Search among crystals that contain selenium for a crystal with a set band gap

It is to be found which of 12 crystals that contain selenium reaches a band gap of 0.962 eV to within 0.060 eV. For this, BLYP+D3(BJ) calculations in SIESTA are run on one candidate at a time. The table below lists the known mean atomic mass of each candidate.

| candidate | structure | mean atomic mass (u) |
|---|---|---|
| Zn5TeSe4 | I-4m2 | 77.0 |
| HgSe | zinc blende | 139.8 |
| In2TeSe | P-6m2 | 109.1 |
| In2SeS | R3m | 85.2 |
| MgHg4Se5 | I-4m2 | 122.2 |
| Ga2SeS | P6_3mc | 62.6 |
| Ga4Se3S | R3m | 68.5 |
| Mg2Pb3SeS4 | Imm2 | 87.7 |
| ZnSe | zinc blende | 72.2 |
| CdSe | zinc blende | 95.7 |
| AlSe | P6_3mc | 53.0 |
| Mg2ZnCdSe4 | P3m1 | 67.8 |

Among crystals that contain selenium, a higher mean atomic mass has mostly been found together with a smaller band gap in earlier results. The choice of the next candidate is guided by this.

A first calculation was made for Mg2ZnCdSe4, giving 1.430 eV.

Since the result was too high, Mg2Pb3SeS4 was chosen next for its higher mean atomic mass of 87.7 u. A value of 0.989 eV was obtained.

The target of 0.962 eV is met by this crystal, so the search is ended here.